### Search among crystals that contain zirconium for a prescribed maximum zone-centre phonon frequency without LO shift

Calculations with PBEsol in GPAW 26.7.0 were performed for one candidate at a time, to identify which of 13 crystals that contain zirconium has a maximum zone-centre phonon frequency without LO shift of 269 cm⁻¹ within 20 cm⁻¹. Known values of the mean atomic mass for the candidates are as follows.

```
candidate                  mean atomic mass (u)
Zr2CuPt (P4/mmm)                         110.27
MgZr3 (Pm-3n)                             74.49
BaSrZr2O6 (Amm2)                          50.34
ZrHfS4 (P-4m2)                            66.33
ZrO2 (fluorite)                           41.07
ZrTiO4 (Cmmm)                             33.85
BaZrO3 (cubic perovskite)                 55.31
Zr2ZnPd (P4/mmm)                          88.56
ZrTaC2 (P4/mmm)                           74.05
ZrIrSi3 (I4mm)                            73.54
ZrRh (CsCl type)                          97.07
ZrTi2Si2 (I4/mmm)                         48.63
ZrHfS4 (I-4m2)                            66.33
```

Within crystals that contain zirconium, earlier results link a higher mean atomic mass to a lower maximum zone-centre phonon frequency without LO shift in most cases. The candidates were chosen on this basis.

For ZrIrSi3, the first candidate, the calculated maximum zone-centre phonon frequency without LO shift is 484 cm⁻¹. This is above the target, so a crystal with a higher mean atomic mass was chosen next: ZrRh, whose mean atomic mass is 97.07 u. It gives 164 cm⁻¹. Linear estimate: a mean atomic mass of about 89.35 u. Nearest remaining candidate: Zr2ZnPd, with 88.56 u. Result: 206 cm⁻¹. From a straight line through the previous two results, the target corresponds to a mean atomic mass of about 75.80 u. MgZr3, at 74.49 u, is nearest among those left. Its result is 261 cm⁻¹. With this result within the tolerance, the search is complete. It required four runs.